The goal is a density of 8.28 g/cm³, within 0.10 g/cm³. The candidates are 9 crystals of space group P2_13 that contain germanium. We compute them one by one using PBEsol in Quantum ESPRESSO. The mean atomic mass is available for all candidates. Here are the values:

```
candidate,mean atomic mass (u)
RhGe,87.77
CrGe,62.31
CoGe,65.78
RuGe,86.85
MoGe,84.29
ReGe,129.42
TiGe,60.25
CuGe,68.09
FeGe,64.24
```

For crystals of space group P2_13 that contain germanium, a higher mean atomic mass mostly goes with a higher density. That is what earlier results show. So it guides which candidate we pick.

The search begins with TiGe. Its density is 6.30 g/cm³. We fell short. So we pick MoGe, which has a higher mean atomic mass of 84.29 u. The result is 9.26 g/cm³. A linear estimate from the last two points says the mean atomic mass should be about 76.33 u. The closest remaining candidate is CuGe, with 68.09 u. Its result is 7.81 g/cm³. Start with the rule that guided the search. Combined with our results, it says the mean atomic mass should lie between 68.09 u and 84.29 u. Then compare that with the candidates still untried. There is no overlap. The nearest we came was 7.81 g/cm³, for CuGe. So we stop here without finding the crystal we wanted.